The task was to find the pressure that brought the lattice parameter a of NbMnP2 (P-3m1) to 3.3002 Å, within 0.0020 Å. Each run was a PBE calculation done in VASP 6.6.1. We restricted ourselves to 0, 1.5, 3 and 4.5 GPa, because no calculations could be carried out at any other setting.

We began with a run at 4.5 GPa, which gave 3.2725 Å.

We were too low at this stage. Since pressure usually shortens the lattice parameters, we moved to 1.5 GPa, on the side that should correct this. That run gave 3.3001 Å.

This met the target of 3.3002 Å within the tolerance, so we stopped.